Strain along [11-20] under uniaxial stress and the uniaxial stress of WMoTe3S (P3m1)

At which strain along [11-20] under uniaxial stress does the uniaxial stress of WMoTe3S (P3m1) reach 2.795 GPa, within 0.300 GPa? rev-vdW-DF2 calculations in VASP are used to find out. Runs are available only at -2, -1, +1 and +2 %.

The search starts at -2 %, where the value is -3.182 GPa. The current value is too low, and more stretching needs more tensile stress. This points to -1 % as the next setting. It gives -1.526 GPa. A linear estimate from the last two runs puts the target near +1.6 %. The closest setting available is +2 %, and it yields 2.630 GPa. This meets the target of 2.795 GPa within the allowed deviation. No further runs are needed.